## A wanted minimum direct gap sought among crystals of two elements

To identify which of 8 crystals of two elements reaches a minimum direct gap of 4.285 eV, within 0.100 eV, the candidates are calculated in turn with DD-RSH-CAM in VASP. Prior to these calculations, the structures had been relaxed with r2SCAN.

Each candidate is listed below with its mean atomic mass, known in advance.

\begin{tabular}{lrr}
\hline
candidate & structure & mean atomic mass (u) \\
\hline
SbO2 & C2/c & 51 \\
AsO2 & C2/c & 36 \\
TiO2 & Pnma & 27 \\
BP & zinc blende & 21 \\
HfS2 & P2\_1/c & 81 \\
AlN & wurtzite & 20 \\
TiO2 & Pbcn & 27 \\
BiO2 & C2/c & 80 \\
\hline
\end{tabular}

Earlier results for crystals of two elements show that a higher mean atomic mass mostly goes with a smaller minimum direct gap. This is used to guide the choice. As the first candidate, AlN is calculated, and its minimum direct gap comes out as 6.391 eV. The value lies above the target. The next candidate, SbO2, has a higher mean atomic mass (51 u) and yields 4.234 eV. This crystal is therefore the one sought, and the search is ended.